Our question is at what biaxial strain in the (100) plane the density of CdP2 (Pna2_1) reaches 4.126 g/cm³, allowing a tolerance of 0.007 g/cm³. To answer it, we run calculations with PBEsol in VASP. Only -1, 0, +1 and +2 % are available as settings for the runs, and any answer must be chosen from among them.

We begin with a first run at 0 %, which gives 4.221 g/cm³.

Since the result so far is too high and since stretching a crystal usually lowers its density, the sensible next step is +1 %. Running it gives 4.174 g/cm³.

A straight line through the last two runs reaches the target at about +2.0 %. The nearest setting available is +2 %, and it gives 4.129 g/cm³.

The result lies within the tolerance, which means the search is finished. Reaching 4.126 g/cm³ took three runs.